Finding the biaxial strain in the (11-20) plane that gives InFe2Rh3 (P-3m1) a chosen in-plane stress

What biaxial strain in the (11-20) plane gives InFe2Rh3 (P-3m1) an in-plane stress of -2.691 GPa, within 0.300 GPa? PET-OMat-S calculations in UPET provide the answer. Calculations are available only at -1, -0.5, +0.5 and +1 %.

The first run, at +0.5 %, gives 1.310 GPa.

So far the result is too high, and more stretching needs more tensile stress. The search therefore continues with -0.5 %, giving -1.398 GPa.

A straight line through the last two runs reaches the target at about -0.98 %. The nearest available setting, -1 %, gives -2.881 GPa.

The search therefore ends, since the result is within the tolerance.